Finding a suitable maximum gap near the Fermi level among point defects in crystals that contain tungsten

The question addressed here is which of 14 point defects in crystals that contain tungsten reaches a maximum gap near the Fermi level of 3.9 eV, allowing a deviation of 0.1 eV. Candidates were calculated singly with PBEsol in the unnamed code. Values of the change in volume per atom from earlier calculations are available for all candidates and are shown in the table.

```
candidate  crystal structure                      defect  change in volume (%)
ZnWO4                   P2/c  Ga-doped, cell of 24 atoms                 -0.84
WSnO5                     Cm  Hf-doped, cell of 42 atoms                  0.07
BaCaW2O8                 I-4  In-doped, cell of 48 atoms                  0.25
SrWO4                 I4_1/a                      25% Lu                 -6.54
WPbO4                 I4_1/a   N-doped, cell of 24 atoms                 -1.78
WMoO6                   P2_1  Ta-doped, cell of 32 atoms                  1.83
CaWO4                 I4_1/a                      25% Mg                 -3.97
WO3                   P4/nmm  Hf-doped, cell of 32 atoms                  2.46
Ba2CaWO6                I4/m   K-doped, cell of 30 atoms                  0.29
Zr2WMoO10                 Cm                       10% N                  1.41
MgWO4                   P2/c   S-doped, cell of 24 atoms                  8.40
WPb2O5                  C2/m  Ta-doped, cell of 32 atoms                 -3.22
GaCuW2O8                  P2   F-doped, cell of 24 atoms                  0.95
HfW2O8                 P-3m1  Mo-doped, cell of 33 atoms                  0.05
```

The selection is guided by earlier results for point defects in crystals that contain tungsten: in these, a larger change in volume per atom mostly goes with a smaller maximum gap near the Fermi level.

The value obtained for S-doped MgWO4, the starting candidate, is 2.3 eV. The next candidate is Hf-doped WO3, selected for its smaller change in volume per atom of 2.46 %, since the previous value was too low. Its result is 1.1 eV. Contrary to the rule of thumb, the result for Hf-doped WO3 moved away from the target, so the change in volume per atom is evidently not the only factor. The search continues. As the result falls short of the target, the search moves to a smaller change in volume per atom. The next candidate, CaWO4 with 25% Mg (-3.97 %), yields 3.8 eV. This is the crystal that was looked for, and the search concludes after three runs.